To identify which of 14 crystals of four elements has a mean nearest-neighbour distance of 1.78 Å within 0.03 Å, we calculate the candidates one at a time with LDA in CP2K. The table below lists the mean atomic mass of each candidate, which is known beforehand.

| candidate | structure | mean atomic mass (u) |
|---|---|---|
| Mg2Zn2TeS3 | Amm2 | 50.39 |
| ScInPI | P4mm | 79.41 |
| TiNiSi2Ge2 | C2 | 51.33 |
| Al2Ga2As3P | R3m | 56.14 |
| Cd2HgSeS2 | P3m1 | 94.75 |
| GaB3P2N2 | P3m1 | 24.01 |
| AlGa2InAs4 | I-42m | 72.62 |
| Y6ScGaN8 | C2/m | 47.51 |
| ZrTiSn2O6 | I4mm | 47.25 |
| ZrTiGe2O8 | Immm | 34.36 |
| Al4Ga2Sb3As3 | Cm | 69.79 |
| Al6AsP2N3 | P3m1 | 28.40 |
| Mg3Hg2Te3S2 | Cm | 92.10 |
| Ti3Co3Si2Ge | P-62m | 49.91 |

The choice follows a trend from earlier results for crystals of four elements: those with a higher mean atomic mass mostly show a larger mean nearest-neighbour distance.

The search begins with Y6ScGaN8, which yields 2.32 Å. To bring the value down, we select GaB3P2N2, whose mean atomic mass of 24.01 u is lower, and obtain 1.79 Å. This crystal therefore matches the target of 1.78 Å, and the search stops after two runs.